Locating a target electron affinity among films with (11-20) faces

Which of 13 films with (11-20) faces has an electron affinity of 3.68 eV, within 0.06 eV, is determined with LDA in CP2K, the electron affinity being calculated for one candidate at a time. The geometries were taken from an earlier relaxation with r2SCAN. For each candidate, the band gap from earlier calculations is shown in the table.

```
candidate         crystal structure   film  band gap (eV)
GeSn5C4(11-20)                  R3m  7.5 Å           0.44
ZnHg4Te5(11-20)                 R3m  4.5 Å           1.61
ZnCdHgTe3(11-20)               P3m1  6.7 Å           1.32
Zn2CdSe3(11-20)                P3m1  8.2 Å           1.57
ZnGeN2(11-20)                   R3m  9.6 Å           0.33
GaAlN2(11-20)                   R3m  4.7 Å           1.31
InBP2(11-20)                   P3m1  3.6 Å           0.84
MnZnS2(11-20)                  P3m1  5.8 Å           0.64
La2SO2(11-20)                 P-3m1  4.0 Å           2.63
MgHgTe2(11-20)                  R3m  9.2 Å           1.35
Al3Ga2As5(11-20)                R3m  6.0 Å           0.35
GaInF6(11-20)                   R-3  7.8 Å           3.24
Cd5Te4S(11-20)                  R3m  6.8 Å           1.46
```

Among films with (11-20) faces, a smaller electron affinity is mostly seen where the band gap is larger, according to earlier results. This guides the selection.

For Zn2CdSe3(11-20), taken first, the electron affinity is found to be 4.22 eV. Too high a value is obtained, so the search moves to a larger band gap. For ZnHg4Te5(11-20), with 1.61 eV, the result is 3.70 eV. With this result, the search is concluded. This crystal meets the target.